A target mean nearest-neighbour distance sought within crystals that contain antimony

This entry records the search for a crystal, among 11 crystals that contain antimony, with a mean nearest-neighbour distance of 2.46 Å, within 0.02 Å. The mean nearest-neighbour distance is calculated with r2SCAN+D3(BJ)-ATM in the unnamed plane-wave code, one candidate at a time.

Each candidate is listed below with its previously known mean atomic mass.

| candidate | mean atomic mass (u) |
|---|---|
| AgSbS (Pnma) | 87.2 |
| GeSbTe3 (R-3) | 115.4 |
| SbI3ClF7 (P1) | 55.9 |
| AlGaIn2Sb3As (Cm) | 95.8 |
| CuSbCl4 (C2/m) | 54.5 |
| Al3Sb2As (P3m1) | 66.6 |
| In4SbAs3 (P-43m) | 100.7 |
| Sn2Sb2O7 (Fd-3m) | 53.9 |
| Al2GaSb3 (P3m1) | 81.5 |
| InSb (zinc blende) | 118.3 |
| Ga3Sb2P (Imm2) | 80.6 |

Previous results for crystals that contain antimony suggest that the mean nearest-neighbour distance is mostly larger when the mean atomic mass is higher, and the candidates are chosen accordingly.

1. Calculated first, SbI3ClF7 gives a mean nearest-neighbour distance of 2.03 Å.
2. With the value too low, AlGaIn2Sb3As is chosen next for its higher mean atomic mass of 95.8 u. The calculation returns 2.60 Å.
3. A linear estimate from the two most recent results places the target near a mean atomic mass of 86.0 u. The closest remaining candidate is AgSbS (87.2 u), which yields 2.46 Å.

This crystal therefore meets the target of 2.46 Å within the tolerance and is the one sought.